At which biaxial strain in the (110) plane does the density of Cs2HfCl6 (Fm-3m) reach 3.88 g/cm³, within 0.01 g/cm³? We answer this with calculations using PET-OMat-S+D3(BJ) in UPET 0.3.1. The available settings are -1.5, 0, +1.5 and +3 %. Values between them cannot be run.

We start at +3 %. The result is 3.71 g/cm³. The next run uses 0 % and gives 3.86 g/cm³. This choice follows from two facts: the value so far is too low, and stretching a crystal usually lowers its density. The last step went the right way but not far enough. The next run is further on, at -1.5 %. It gives 3.92 g/cm³. No available setting meets the tolerance. The settings -1.5 % and 0 % are neighbours, and the target of 3.88 g/cm³ falls between their results. Of these, 0 % comes closest, with 3.86 g/cm³. Linear interpolation between them places the target at about -0.5 %.